This experiment searches 13 crystals that contain copper for a minimum direct gap of 1.233 eV, with a tolerance of 0.060 eV. The minimum direct gap of each candidate is obtained separately with r2SCAN+D3(BJ) in GPAW. No relaxation was performed at this stage. The structures had already been relaxed with PBE+D3(BJ).

For each candidate the mean atomic mass is known in advance. The table gives these values.

| candidate | structure | mean atomic mass (u) |
|---|---|---|
| AlCuBr4 | Cmmm | 68.36 |
| CuAsBr4 | C2/m | 76.35 |
| CuAuBr2 | P-4m2 | 105.08 |
| CuSbPCl | P3m1 | 62.93 |
| AlCuBr2Cl2 | Cm | 53.54 |
| GaCuBr4 | P2/m | 75.48 |
| CuAgCl2 | P-4m2 | 60.58 |
| Cu2BiSbTe4 | P2_1/m | 121.03 |
| CuAgBr2 | P-4m2 | 82.81 |
| CuBiCl4 | C2/m | 69.05 |
| GaCuCl4 | C2/m | 45.84 |
| Cu2BiSbS4 | P2_1/m | 73.26 |
| LiCuBr2 | P-4m2 | 57.57 |

Within crystals that contain copper, the mean atomic mass and the minimum direct gap have so far tended to move in opposite directions, those with a higher mean atomic mass mostly having a smaller minimum direct gap. This informs the selection.

Candidate 1: AlCuBr2Cl2. Result: 2.022 eV. Above target. Next: CuAgBr2, higher mean atomic mass (82.81 u). Result: 1.095 eV. Linear estimate from the last two results: a mean atomic mass of about 78.45 u. The closest candidate left is CuAsBr4, at 76.35 u, which gives 0.365 eV. Against the rule of thumb, CuAsBr4 lies further from the target than before. The mean atomic mass evidently does not decide the matter alone, and the search goes on. Since the value lies below the target, LiCuBr2 is chosen for its lower mean atomic mass of 57.57 u. Its result is 2.245 eV. The last two results, taken on a straight line, point to a mean atomic mass of about 67.68 u. The next candidate is therefore AlCuBr4 (68.36 u), giving 0.956 eV. Too low. Moving to a lower mean atomic mass, the search takes CuAgCl2, whose mean atomic mass is 60.58 u, and obtains 1.201 eV. That identifies the crystal in question, and the search stops here.